### Finding a crystal with a given maximum atomic spin moment among crystals that contain sulfur

There are 11 crystals that contain sulfur to choose from. The aim is a maximum atomic spin moment of 3.944 μB, within 0.100 μB. Candidates are calculated one after the other with LDA in SIESTA. The crystal structures had been relaxed beforehand with a different method, rev-vdW-DF2. The table below gives the density of states near the Fermi level for each candidate. These values come from earlier calculations.

| candidate | structure | DOS within 0.2 eV of the Fermi level (states/eV per atom) |
|---|---|---|
| CrS2 | CdI2 type | 0.678 |
| CrPtS4 | P2/m | 0.433 |
| NbVSe2S2 | P-3m1 | 0.684 |
| ZrVSe3S | P3m1 | 0.464 |
| NbReS4 | P-6m2 | 0.762 |
| HfVSe2S2 | P-3m1 | 0.329 |
| VS2 | P6_3/mmc | 1.021 |
| VSnSe3S | P3m1 | 0.566 |
| MnGa2S4 | R3m | 0.326 |
| CrSbS3 | P3m1 | 0.445 |
| VPt2Se3S3 | P3m1 | 0.296 |

Among crystals that contain sulfur, a higher density of states near the Fermi level mostly goes with a smaller maximum atomic spin moment. Earlier results show this. We use it to choose the next candidate.

First, NbVSe2S2 is calculated. Its maximum atomic spin moment is 0.000 μB.

The result is too low. The search moves to a lower density of states near the Fermi level. The next candidate is MnGa2S4, at 0.326 states/eV per atom. It yields 3.946 μB.

This value is close enough to 3.944 μB. The search is complete after two runs.